At which thickness of a film with (001) faces does the band gap of MgO (rock salt) reach 3.76 eV, within 0.01 eV? I answer this with PBE calculations in FLEUR. The geometries come from a prior relaxation carried out with LDA. Calculations can be run at 6.2, 8.3, 10.4 and 12.5 Å, but not at values in between or beyond these.

The first run, at 10.4 Å, gives 3.82 eV. Since the result is too high and one point does not show the direction, I add a run at 8.3 Å. It yields 3.76 eV. This result is close enough to the target of 3.76 eV, and I end the search after two runs.